Target: a minimum direct gap of 1.740 eV for WMoSe4 (P-6m2), within 0.010 eV. The setting varied is biaxial strain in the (0001) plane, and each run uses GLLB-SC in GPAW 26.7.0. The geometries used were relaxed with PBE+D3(BJ) in advance. No settings other than -0.75, 0, +0.75 and +1.5 % are available for calculation.

The search starts at 0 %, which gives 1.646 eV.

This lies below the target, and one point gives no direction. A second run at +0.75 % returns 1.559 eV.

The straight line through the two most recent runs meets the target at about -0.81 %. At -0.75 %, the nearest setting, the result is 1.741 eV.

The result is close enough to the target, and no further runs are needed.